## A target ionisation energy among sheets that contain bismuth

We search among 11 sheets that contain bismuth for one with an ionisation energy of 5.06 eV within 0.07 eV, computing one candidate at a time with PBE+D3(BJ) in GPAW. The table below lists the band gap of each candidate from earlier calculations.

\begin{tabular}{lrr}
\hline
candidate & form & band gap (eV) \\
\hline
Bi2Se3 & parallel, Se over a deeper Se & 0.488 \\
LaBiS2O & single layer & 0.856 \\
SnBiSbTe4 & single layer & 0.687 \\
CdBiClO2 & single layer & 3.164 \\
BiSbBr6 & 2 layers & 2.443 \\
BiSbTeSe2 & parallel, Se over Sb & 0.689 \\
BiSb5Te6Se3 & 2 layers & 0.394 \\
BiSb7Te12 & single layer & 0.797 \\
Bi2S3 & parallel, S over a deeper S & 0.780 \\
Bi4Te4SeS & 2 layers & 0.525 \\
BiSbTe3 & turned 180°, Te over a deeper Te & 0.514 \\
\hline
\end{tabular}

Among sheets that contain bismuth, a larger band gap mostly goes with a higher ionisation energy, according to earlier results. We use this to pick the next candidate.

We start with BiSb5Te6Se3. The calculation gives 4.79 eV. This is too low, so we take a crystal with a larger band gap next: BiSbTeSe2, whose band gap is 0.689 eV. It gives 5.33 eV. The last two results define a line that meets the target at a band gap of roughly 0.541 eV. We choose Bi4Te4SeS, with 0.525 eV, and get 5.09 eV. This crystal is the one the search looks for, and the search ends after three runs.